Search for the biaxial strain in the (10-10) plane at which MgZn5O6 (P3m1) reaches a set density

I want to find the biaxial strain in the (10-10) plane at which MgZn5O6 (P3m1) has a density of 5.266 g/cm³, within 0.010 g/cm³. For this, I run rigid-ion Morse calculations in LAMMPS. The set of settings I can compute is fixed to -3, -1.5, 0, +1.5 and +3 %, and no other setting can be checked.

My first calculation is at +3 %, with a result of 5.173 g/cm³. The last run left the value too low. Given that stretching a crystal usually lowers its density, the next setting should be +1.5 %. With it I get 5.230 g/cm³. I estimate the target at about +0.6 % with a straight line through the previous two runs. Running at 0 %, the nearest setting, I obtain 5.289 g/cm³. Result of the search: no setting qualifies. The target of 5.266 g/cm³ sits between the values from 0 % and +1.5 %, two neighbouring settings, and both miss the tolerance. The best I have is 0 %, at 5.289 g/cm³. A straight line through both results crosses 5.266 g/cm³ at about +0.6 %.